Screening crystals of three elements for a target maximum zone-centre phonon frequency without LO shift

Out of 9 crystals of three elements, one is sought whose maximum zone-centre phonon frequency without LO shift equals 161 cm⁻¹ within 20 cm⁻¹. The maximum zone-centre phonon frequency without LO shift is computed candidate by candidate with MACE-MPA-0+D3(BJ) in MACE.

For each candidate the mean atomic mass is known in advance, as listed below.

```json
[
  {"candidate": "KLiO2", "structure": "P6_3/mmc", "mean atomic mass (u)": 19.5},
  {"candidate": "ZnCdTe2", "structure": "P3m1", "mean atomic mass (u)": 108.2},
  {"candidate": "Al2SeS2", "structure": "Imm2", "mean atomic mass (u)": 39.4},
  {"candidate": "LiBrO3", "structure": "R3m", "mean atomic mass (u)": 27.0},
  {"candidate": "SiCO4", "structure": "F-43m", "mean atomic mass (u)": 17.3},
  {"candidate": "NbAu3Se4", "structure": "P-43m", "mean atomic mass (u)": 125.0},
  {"candidate": "HfBrN", "structure": "R-3m", "mean atomic mass (u)": 90.8},
  {"candidate": "Cd3Te3O10", "structure": "P2_1", "mean atomic mass (u)": 55.0},
  {"candidate": "GaInSe2", "structure": "P-6m2", "mean atomic mass (u)": 85.6}
]
```

For crystals of three elements, the maximum zone-centre phonon frequency without LO shift has mostly decreased as the mean atomic mass increased in earlier results. The choice of the next candidate follows this pattern.

The first candidate is Cd3Te3O10. Its maximum zone-centre phonon frequency without LO shift comes out as 739 cm⁻¹. Too high a value calls for a higher mean atomic mass. The candidate ZnCdTe2, with 108.2 u, is calculated next and gives 169 cm⁻¹. With this result the sought crystal is found. The search is complete.